At what strain along [0001] under uniaxial stress does the transverse strain of MgAl2GeC (P3m1) come to −0.305 % within 0.060 %? I determined this with LDA calculations in CP2K. The available runs cover -2.4, -1.2, +1.2 and +2.4 % and nothing in between.

At −2.4 % the result is 0.525 %. With the value too high, I used what is known from physics: a crystal that is stretched in one direction usually shrinks across it. That pointed me to −1.2 %, and the run gave 0.275 %. By a linear estimate from the last two runs, the target lies near +1.6 %. I run the closest available setting, +1.2 %, and get −0.298 %. This lies close enough to the target of −0.305 %, and I stopped after three runs.